Among 11 crystals of space group Fm-3m, one with a formation energy of -2.26 eV/atom (tolerance 0.07 eV/atom) is wanted. Candidates are calculated singly with r2SCAN in VASP. Earlier calculations give the following values of mean nearest-neighbour distance for the candidates.

| candidate | mean nearest-neighbour distance (Å) |
|---|---|
| Rb2NbBiO6 | 2.195 |
| Ca6SiSnO2 | 2.582 |
| CoCu3 | 2.473 |
| Sr2LaTiO6 | 2.191 |
| TiTaSn2O6 | 2.157 |
| TiCoF6 | 1.892 |
| NaNb2BiO6 | 2.169 |
| Ba2TiMoO6 | 2.174 |
| LaAl2FeO6 | 2.007 |
| Ca2LiReO6 | 2.050 |
| K2GeBr6 | 2.754 |

Among crystals of space group Fm-3m, a larger mean nearest-neighbour distance has mostly gone with a higher formation energy in earlier results. The search uses this to pick candidates.

1. For K2GeBr6, the first candidate, the calculated formation energy is -1.34 eV/atom.
2. Since the value is too high, we choose CoCu3, whose mean nearest-neighbour distance is smaller at 2.473 Å. The result is 0.15 eV/atom.
3. This runs against the rule of thumb. The result for CoCu3 lies further from the target, so the mean nearest-neighbour distance does not tell the whole story. Since the value is too high, we choose TiCoF6, whose mean nearest-neighbour distance is smaller at 1.892 Å. The result is -3.10 eV/atom.
4. Joining the last two results by a straight line gives a mean nearest-neighbour distance of about 2.042 Å. Ca2LiReO6, with 2.050 Å, is nearest among those left and yields -2.46 eV/atom.
5. A straight line through the two latest results suggests a mean nearest-neighbour distance of about 2.099 Å. The next run is for TiTaSn2O6, at 2.157 Å, and gives -2.27 eV/atom.

This crystal meets the target of -2.26 eV/atom within tolerance, so the search stops.